# Strain along [111] under uniaxial stress as a means of setting the phonon-limited electron mobility at 300 K along the stress of Mg2Si (antifluorite)

Calculations with PBEsol in Quantum ESPRESSO 7.5 are used to locate the strain along [111] under uniaxial stress at which the phonon-limited electron mobility at 300 K along the stress of Mg2Si (antifluorite) reaches 406.3 cm²/(V s) to within 10.0 cm²/(V s). The mobility also draws on other calculations: HSE06 bands from VASP, and GGA electron–phonon couplings from Quantum ESPRESSO. Runs are limited to -1.6, -0.8, 0, +0.8 and +1.6 %, and no intermediate settings are available.

The first run, at 0 %, gives 518.3 cm²/(V s).

As the result is too high and the direction of change is not yet known, a second calculation follows at +0.8 %. It yields 594.0 cm²/(V s).

This step went in the wrong direction. A run at -0.8 %, on the other side, gives 411.9 cm²/(V s).

This lies within the tolerance, and the search is complete after three runs in total.